# Determination of the share of Br replaced by I at which Cs2Pb2Br3Cl3 (Pmmm) attains a target volume per atom

It was to be determined at which share of Br replaced by I the volume per atom of Cs2Pb2Br3Cl3 (Pmmm) comes to 38.122 Å³ within 0.200 Å³. Calculations were performed with VASP at the PBEsol level. No runs can be carried out except at 0, 33.3, 66.7 and 100 %.

The search was started at 33.3 %. The result was 39.295 Å³. The first value lies above the target. To establish which way to proceed, a second run was carried out at 66.7 %. The result was 40.757 Å³. According to a straight line through the last two runs, the target lies at about 7 %. The closest setting available, 0 %, gave 38.028 Å³. This lies within the tolerance, and the search is ended.